# Pressure as a control parameter for the minimum optical phonon frequency of NbAs (I4_1md)

For NbAs (I4_1md), the pressure is sought at which the minimum optical phonon frequency comes to 150.3 cm⁻¹, with a tolerance of 0.4 cm⁻¹. The runs are PBEsol calculations performed in VASP 6.6.1. Only the settings 0, 2.5, 5 and 10 GPa are accessible to the calculations.

The search begins at 2.5 GPa, where the value is 152.5 cm⁻¹.

The value exceeds the target. Since one run does not indicate the direction of change, a second calculation is made at 5 GPa. It gives 154.7 cm⁻¹.

A straight line through the last two runs reaches the target at about 0.0 GPa. The nearest available setting, 0 GPa, gives 150.2 cm⁻¹.

Since this is within the tolerance, the search terminates here, having required three runs.